A search was made for the biaxial strain in the (0001) plane at which the maximum atomic spin moment of MnCoP (P-62m) equals 2.69 μB to within 0.01 μB, using PBE as implemented in Quantum ESPRESSO. Only the settings -1.2, 0, +1.2 and +2.4 % can be examined, as the runs are restricted to these values.

The search begins at -1.2 %, where the value is 2.65 μB. With the first run placed at one end of the range of settings and its result too low, the remaining candidates all lay on one side, and the following run, at +1.2 %, gave 2.73 μB. The straight line connecting the two latest results crosses the target at about 0.0 %, and the nearest available choice, 0 %, gives 2.69 μB. This lies within the tolerance, and the search ended there.

The following table gathers all of the runs described above, arranged in the order in which they were made.

```json
[
  {"strain (%)": -1.2, "max. spin moment of an atom (μB)": 2.65},
  {"strain (%)": 1.2, "max. spin moment of an atom (μB)": 2.73},
  {"strain (%)": 0, "max. spin moment of an atom (μB)": 2.69}
]
```